The pressure at which the lattice parameter c of Al4CuRh (Cmmm) reaches 4.1326 Å, within 0.0100 Å, is sought by calculations with vdW-DF-C09 in SIESTA. No settings other than 0, 5, 10 and 15 GPa can be used for runs.

The first run, at 0 GPa, gives 4.2660 Å.

The value obtained so far is too high. Since pressure usually shortens the lattice parameters, 10 GPa was run next, and 4.1308 Å was obtained. With this, 4.1326 Å is reached within the tolerance, and no further setting is tried.